# Adjusting the share of Mg replaced by Zn to reach a set density in MgGeO3 (C2/c)

The share of Mg replaced by Zn at which the density of MgGeO3 (C2/c) attains 4.714 g/cm³, within 0.009 g/cm³, was located by means of SevenNet-l3i5 calculations in SevenNet. Runs are available at 0, 25, 50, 75 and 100 % and at no other settings.

At 0 %, the initial run gave a value of 4.256 g/cm³. An extreme setting was used for the first run, and its value fell short of the target. The remaining candidates therefore all lay to one side of it. Moving to 50 % gave 4.718 g/cm³. With this value inside the tolerance, the search was concluded. By interpolation, the precise value of 4.714 g/cm³ corresponds to about 49.6 %.